**Finding the strain along [111] under uniaxial stress at which Si4Ge3C (P-43m) reaches a given mean nearest-neighbour distance**

Using VASP 6.6.1 and PBE, we sought the strain along [111] under uniaxial stress at which the mean nearest-neighbour distance of Si4Ge3C (P-43m) comes to 2.151 Å, with a tolerance of 0.001 Å. No setting other than -1.5, -1, -0.5 and 0 % can be run.

First result: 2.155 Å, at -1 %. The current value is too high. Stretching a crystal usually moves its atoms apart, so -1.5 % is the next choice, and it gives 2.150 Å. The result is within tolerance, which ends the search after two runs.